Search among crystals that contain tellurium by density

A density of 5.1 g/cm³, within 0.1 g/cm³, is the target for a search among 12 crystals that contain tellurium. Each candidate is calculated in turn with PBE in VASP 6.6.1. For every candidate, the mean atomic mass is available in advance, as listed here.

```json
[
  {"candidate": "BiTe", "structure": "WC type", "mean atomic mass (u)": 168.29},
  {"candidate": "Pb3TeSe2", "structure": "Imm2", "mean atomic mass (u)": 151.19},
  {"candidate": "Bi2Te2O", "structure": "R3m", "mean atomic mass (u)": 137.83},
  {"candidate": "ScInTeSe", "structure": "P1", "mean atomic mass (u)": 91.59},
  {"candidate": "TeS2", "structure": "fluorite", "mean atomic mass (u)": 63.91},
  {"candidate": "TeSe3", "structure": "Cmmm", "mean atomic mass (u)": 91.13},
  {"candidate": "BiTe2N", "structure": "I4/mmm", "mean atomic mass (u)": 119.55},
  {"candidate": "GeSb2Te4", "structure": "P1", "mean atomic mass (u)": 118.08},
  {"candidate": "Bi4Te3", "structure": "R-3m", "mean atomic mass (u)": 174.10},
  {"candidate": "Be3CdTe4", "structure": "Pm-3m", "mean atomic mass (u)": 81.23},
  {"candidate": "NbSnTe4", "structure": "F-43m", "mean atomic mass (u)": 120.34},
  {"candidate": "Bi2Te2O", "structure": "I4/mmm", "mean atomic mass (u)": 137.83}
]
```

For crystals that contain tellurium, earlier results indicate that the density is mostly higher where the mean atomic mass is higher. Candidates are chosen accordingly.

1. Calculation of the first candidate, Bi4Te3, yields 8.0 g/cm³.
2. With the result too high, ScInTeSe is calculated next, as its mean atomic mass of 91.59 u is lower. The value obtained is 5.2 g/cm³.

The crystal sought is thereby found, and no further candidates are examined.